**Search of crystals of space group P3m1 that contain oxygen for a specified value of mean nearest-neighbour distance**

Among 11 crystals of space group P3m1 that contain oxygen, which one has a mean nearest-neighbour distance of 2.2448 Å, to within 0.0100 Å? Candidates are calculated one after the other with PBE in VASP.

The following table lists the candidates and their known mean atomic mass.

| candidate | mean atomic mass (u) |
|---|---|
| MgCdCo4O6 | 39.04 |
| MgZn4CuO6 | 37.11 |
| GdScO3 | 50.04 |
| MgHg3S2O2 | 90.27 |
| MgZn4CdO6 | 41.19 |
| GeSn3O8 | 46.40 |
| LaCuO2 | 58.61 |
| BaSrMnSnO6 | 49.46 |
| Mg2CdHg3O6 | 71.57 |
| Ba2Zr2TiPbO9 | 57.08 |
| MgCu2O3 | 33.23 |

The selection of candidates is guided by earlier results for crystals of space group P3m1 that contain oxygen, in which a higher mean atomic mass mostly goes with a larger mean nearest-neighbour distance.

Starting with MgCu2O3, the result obtained is 1.9607 Å. Being below the target, this result points to a crystal with a higher mean atomic mass. LaCuO2, whose mean atomic mass is 58.61 u, gives 2.2501 Å. This is the crystal that was sought, and the search concludes here.